We vary the biaxial strain in the (0001) plane for ZnCdHgS3 (P3m1). The goal is a mean nearest-neighbour distance of 2.448 Å, within 0.002 Å. The calculations use Stillinger-Weber in LAMMPS. Only a fixed set of settings is available. These are -2, -1, 0, +1 and +2 %.

We start at 0 %. The result is 2.427 Å.

The result so far is too low. We know that stretching a crystal usually moves its atoms apart. So the next run uses +1 %. It gives 2.437 Å.

The last two runs give a linear estimate of about +2.1 %. The nearest available setting is +2 %. There we get 2.447 Å.

The result agrees with 2.448 Å within the tolerance. The search ends after three runs.

The following table summarizes each run from the steps above. Rows appear in the order of the calculations.

| strain (%) | mean nearest-neighbour distance (Å) |
|---|---|
| 0 | 2.427 |
| 1 | 2.437 |
| 2 | 2.447 |